Searching crystals that contain oxygen for a target minimum direct gap

This search goes through 14 crystals that contain oxygen looking for a minimum direct gap of 5.741 eV within 0.200 eV. The minimum direct gap of each candidate comes from a separate mBJ calculation in VASP 6.6.1. We started from structures that had been relaxed with LDA. We already have the mean atomic mass of all candidates. Here it is:

```
candidate                  mean atomic mass (u)
ZrHfTiO6 (P3m1)                              46
Mg4ZnCdO6 (P2/m)                             31
Li2TaVO6 (R3)                                34
GeO2 (P3_121)                                35
Li2HfO3 (C2/m)                               40
PbTiO3 (cubic perovskite)                    61
MgSiO3 (Pbcn)                                20
LiGaO2 (Pna2_1)                              27
Mg3Zn5O8 (Pm)                                33
Sr2ZrTiO6 (Fm-3m)                            41
ZrO2 (P4_2/nmc)                              41
Sr3P2O8 (R-3m)                               35
ZrTiPb2O6 (Amm2)                             65
MgSiO3 (C2/c)                                20
```

The search draws on a trend seen in earlier results for crystals that contain oxygen: a higher mean atomic mass mostly comes with a smaller minimum direct gap.

We start with ZrO2, which gives 5.177 eV. We need to go up, so we try GeO2, whose mean atomic mass of 35 u is lower. The calculation gives 5.882 eV. This is the crystal we were looking for, and the search ends here.